We want the biaxial strain in the (001) plane that brings the density of SiGe3 (P-4m2) to 4.29 g/cm³. A deviation of up to 0.01 g/cm³ is accepted. The runs use PBE, in VASP 6.6.1. We can only run the calculations at 0, +1.2, +2.4 and +3.6 %.

We start at 0 %. The result is 4.43 g/cm³. The current value is too high. It is known that stretching a crystal usually lowers its density. This points towards +2.4 %, which gives 4.29 g/cm³. That lies within the tolerance. The search is complete after two runs.